# ReW3 (P2/m): setting the Fermi velocity by biaxial strain in the (001) plane

Using the unnamed code with r2SCAN, we look for the biaxial strain in the (001) plane at which the Fermi velocity of ReW3 (P2/m) comes to 6.378 ×10⁵ m/s, to within 0.007 ×10⁵ m/s. All crystal structures had been relaxed with PBEsol before these calculations. At settings other than -1, 0, +1 and +2 %, no runs can be done.

The search begins at 0 %, with a result of 6.454 ×10⁵ m/s. With the value above target and no direction yet known, a run at -1 % follows and yields 6.542 ×10⁵ m/s.

Following a straight line through the last two runs leads to about +0.9 %. At +1 %, nearest to that, the result is 6.395 ×10⁵ m/s. Moving further in the same direction, a run at +2 % yields 6.378 ×10⁵ m/s. This falls within the tolerance, so the search for 6.378 ×10⁵ m/s ends with four runs.